The aim is to find which of 12 crystals of four elements has a minimum direct gap of 3.74 eV, within 0.10 eV. The minimum direct gap is calculated with PBE in GPAW 26.7.0, one candidate at a time. From earlier calculations, the candidates have the following formation energies.

| candidate | structure | formation energy (eV/atom) |
|---|---|---|
| HfSn2Pb3O9 | Cmmm | -1.72 |
| SrCaZr2O6 | Imm2 | -3.29 |
| Al3As2PO12 | C2 | -2.13 |
| ScTaPd2Sn2 | R3m | -0.56 |
| Li2NbVS6 | R3 | -0.85 |
| Cd2SiSnN4 | Pc | -0.08 |
| NaAgIBr | R3m | -0.91 |
| ZrTi2SnO8 | Imm2 | -2.73 |
| TiPbSO2 | P4/mmm | -1.71 |
| Zn2BeTeS2 | Imm2 | -0.66 |
| BaMgFeH6 | F-43m | -0.24 |
| ZrHfPb2O6 | I4/m | -2.48 |

For crystals of four elements, earlier results show that a higher formation energy mostly goes with a smaller minimum direct gap, and the choice of candidates follows this. Zn2BeTeS2 comes first and gives 1.40 eV. This is too low, so a crystal with a lower formation energy is next: ZrHfPb2O6, at -2.48 eV/atom. It gives 2.30 eV. Too low, so we move to a lower formation energy: SrCaZr2O6, with -3.29 eV/atom, gives 3.73 eV. This lies within tolerance, so this crystal is the one sought.